The goal is an in-plane stress of -1.05 GPa for GeSn3Se6S2 (P-3m1), within 0.20 GPa. We change the biaxial strain in the (0001) plane and calculate the in-plane stress with PBE+D3(BJ), using VASP. The available settings are -1.6, -0.8, +0.8 and +1.6 %. No other values can be used.

At +0.8 %, the first run gives 0.95 GPa. The current value is too high. Because more stretching needs more tensile stress, the next setting is -1.6 %. This run gives -2.13 GPa.

A straight line through the last two points crosses the target near -0.76 %. The closest setting we can run is -0.8 %. It gives -1.04 GPa. That meets the target of -1.05 GPa. No more runs are needed.